The goal is a volume per atom of 14.049 Å³ for RbZr2InO6 (I-42m), within 0.030 Å³. We change the pressure and calculate the volume per atom with revPBE, using SIESTA. Pick the setting from this list: 0, 2, 4 and 6 GPa. Other values cannot be run.

We start at 2 GPa. The result is 13.854 Å³. The current value is too low. Because pressure lowers the volume per atom, the next setting is 0 GPa. This run gives 14.053 Å³. We are close enough to 14.049 Å³ now, so we stop. In total we made two runs. An interpolation between the runs puts exactly 14.049 Å³ at about 0.04 GPa.